Selection of crystals of space group P2 by transverse speed of sound

To find which of 11 crystals of space group P2 came to a transverse speed of sound of 3.7 km/s, within 0.1 km/s, candidates were calculated singly in UPET with PET-OMAD-S. The candidates are listed below with their known mean atomic mass.

| candidate | mean atomic mass (u) |
|---|---|
| CdHgW2O8 | 67.39 |
| ZrTiWSi6 | 54.60 |
| Ta3Mo3C5N | 75.40 |
| YScTa2O8 | 51.98 |
| TaAl2PO8 | 32.82 |
| HfTiWSi6 | 64.30 |
| ZrTaWSi6 | 69.39 |
| Sc6AlInN8 | 32.72 |
| Hf3WSi5Ge3 | 89.80 |
| ZnCdW2O8 | 56.12 |
| TiVWSi6 | 50.13 |

The choice of candidates followed earlier results for crystals of space group P2, in which a higher mean atomic mass mostly came with a lower transverse speed of sound. The first candidate was Sc6AlInN8, whose transverse speed of sound came out as 5.3 km/s. Since the value exceeded the target, the next candidate was ZnCdW2O8, with a higher mean atomic mass of 56.12 u. Its result was 2.2 km/s. Drawing a straight line through the previous two results pointed to a mean atomic mass of about 44.80 u. Among those left, TiVWSi6 (50.13 u) was closest. Its result was 4.5 km/s. The straight line through the last two points reached the target at a mean atomic mass near 52.21 u. The next candidate was therefore YScTa2O8, whose mean atomic mass is 51.98 u. It gave 2.5 km/s. The search stopped at this point. Its guiding rule, applied to the results obtained so far, pointed to a mean atomic mass between 50.13 u and 51.98 u. No untried candidate had a mean atomic mass in that interval. The nearest value found was 4.5 km/s, for TiVWSi6.